The task is to find the biaxial strain in the (001) plane at which ZnS (zinc blende) has a mean nearest-neighbour distance of 2.3640 Å, within 0.0010 Å. The runs use PBE in GPAW. At settings other than -1.2, 0, +1.2 and +2.4 %, no runs are possible.

Starting at 0 %, the result is 2.3557 Å. Known from physics: stretching a crystal usually moves its atoms apart. With the current value too low, the search moves to +2.4 % and obtains 2.3718 Å. The straight line through the last two points meets the target near +1.2 %. Next, then, is +1.2 %, with 2.3636 Å. Since this lies within the tolerance of the target value, no further runs are needed.